For Cu2HgGeS4 (I-42m) we search for the share of S replaced by Te that gives a formation energy of -0.1771 eV/atom within 0.0100 eV/atom. Each run is a PBEsol calculation in GPAW. Calculations can be done at 0, 25, 50, 75 and 100 %, and at no other setting.

A first calculation at 25 % yields -0.2621 eV/atom. That is too low, and a single run does not tell us which way to go, so we make a second run at 50 %. It gives -0.1792 eV/atom. That is close enough to -0.1771 eV/atom to count, so the search ends after two runs.